Target: a maximum zone-centre phonon frequency without LO shift of 601 cm⁻¹ for Ce3ZrO8 (C2/m), within 3 cm⁻¹. Setting varied: pressure. Method: SevenNet-l3i5 in SevenNet. The data set covers 0, 5, 10 and 20 GPa and no other settings.

The first run, at 0 GPa, gives 564 cm⁻¹. The first run used a setting at one end of the range. Its result was too low. Only settings on one side are left. The next run uses 5 GPa and gives 582 cm⁻¹.

By a straight line through the last two points, the target lies at about 10.3 GPa. Nearest setting: 10 GPa. Result: 599 cm⁻¹. This matches the target of 601 cm⁻¹ within the tolerance. The search stops after three runs.